# Which of the crystals of the NiAs type has the wanted lattice parameter a?

Which of 9 crystals of the NiAs type has a lattice parameter a of 3.0493 Å, within 0.0500 Å? We calculate the lattice parameter a for one candidate at a time with r2SCAN in VASP. The mean atomic mass of each candidate is already known and is listed below.

| candidate | mean atomic mass (u) |
|---|---|
| CrP | 41.48 |
| FeTe | 91.72 |
| SiSn | 73.40 |
| InSe | 96.90 |
| ZnSe | 72.18 |
| AgSn | 113.29 |
| PdGe | 89.53 |
| AlAg | 67.43 |
| PdBi | 157.70 |

For crystals of the NiAs type, earlier results suggest that the lattice parameter a is mostly larger where the mean atomic mass is higher. We let this guide the search. We start with SiSn, which gives 3.8754 Å. The value is too high. CrP has a lower mean atomic mass, namely 41.48 u, so it comes next, giving 3.0766 Å. Its value matches the target of 3.0493 Å within the tolerance, so this is the crystal the search was meant to find.